Screening of crystals of four elements for a target effective hole mass

Calculations with PBE+D3(BJ) in VASP were performed for one candidate at a time, to identify which of 11 crystals of four elements has an effective hole mass of 0.27 mₑ within 0.03 mₑ. Values of the band gap from earlier calculations are collected below for all candidates.

| candidate | structure | band gap (eV) |
|---|---|---|
| YVBr2N2 | R3m | 0.91 |
| Mg2SnPbO4 | I4mm | 1.37 |
| Al2B4AsN5 | Amm2 | 0.83 |
| Al4Te2SeS | P3 | 0.87 |
| Na2CaH2Cl2 | P4/mmm | 2.62 |
| SnPbSbP | R3m | 0.38 |
| ZnBe2CdSe4 | Cm | 1.89 |
| ZrHfSe2S2 | Cm | 0.45 |
| InBi2SbS6 | R3m | 0.63 |
| HfSn4Se2S8 | P3m1 | 0.60 |
| Cu2WSe2S2 | Fmm2 | 1.18 |

The choice of candidates relied on earlier results for crystals of four elements, in which the effective hole mass is mostly larger where the band gap is larger.

For Mg2SnPbO4, the first candidate, the calculated effective hole mass is 0.82 mₑ.

This is above the target, so a crystal with a smaller band gap was chosen next: HfSn4Se2S8, whose band gap is 0.60 eV. It gives 0.55 mₑ.

The result is too high. The next candidate, SnPbSbP, has a smaller band gap (0.38 eV) and gives 0.26 mₑ.

This crystal is the one sought, and the search ends after three runs.